The aim was to find the volume per atom at which the pressure of Cu (bcc) reached 5.3 GPa, within 1.0 GPa. This was done with BLYP calculations in the unnamed code. Runs could be performed only at 11.225, 11.736, 12.245 and 12.756 Å³.

A first run was made at 11.225 Å³ and gave 20.0 GPa.
At this stage the result was too high. It is known that a smaller volume means a higher pressure, so the search moved to 12.245 Å³. There the value was 5.1 GPa.
The search was therefore finished, having reached 5.3 GPa within the tolerance.
By interpolation between the runs, the value of exactly 5.3 GPa would have been obtained at about 12.231 Å³.